### Finding the strain along [0001] under uniaxial stress at which Li (R-3m) reaches the wanted Fermi velocity

Using PBEsol in VASP 6.6.1, I looked for the strain along [0001] under uniaxial stress that brings the Fermi velocity of Li (R-3m) to 7.688 ×10⁵ m/s, to within 0.008 ×10⁵ m/s. I should say that runs are possible at -1, 0, +1 and +2 % and at nothing in between.

The first setting tried was 0 %, and it gave 7.673 ×10⁵ m/s.

This is below the target, but a single run doesn't show which way to move. A second run at +2 % gave 7.769 ×10⁵ m/s.

The target lies between the results at 0 % and +2 %, so the next run was at +1 %, in between. It gave 7.713 ×10⁵ m/s.

The closest result comes from 0 %, at 7.673 ×10⁵ m/s, and it still lies outside the tolerance. The target of 7.688 ×10⁵ m/s sits between the results for 0 % and +1 %, two neighbouring settings, and a straight line between those results would reach it at about +0.4 %.